Dependence of the minimum direct gap of Na2Se (antifluorite) on biaxial strain in the (111) plane

The question addressed here is at which biaxial strain in the (111) plane the minimum direct gap of Na2Se (antifluorite) reaches 2.158 eV, within 0.004 eV. It is answered by PBE+D3(BJ) calculations in VASP 6.6.1. The set of settings at which runs are possible is limited to -0.5, 0, +0.5 and +1 %.

At 0 %, the first calculation yields 2.198 eV.

The value exceeds the target. Since one run does not indicate the direction of change, a second calculation is made at -0.5 %. It gives 2.207 eV.

The last step went in the wrong direction, so the next run is made at +0.5 %, on the other side. It gives 2.160 eV.

The result is within the tolerance, so the search is complete after three runs.

A complete record of the runs described above, in the order in which they were made, is given in the following table.

\begin{tabular}{lr}
\hline
strain (\%) & minimum direct gap (eV) \\
\hline
0 & 2.198 \\
-0.5 & 2.207 \\
0.5 & 2.160 \\
\hline
\end{tabular}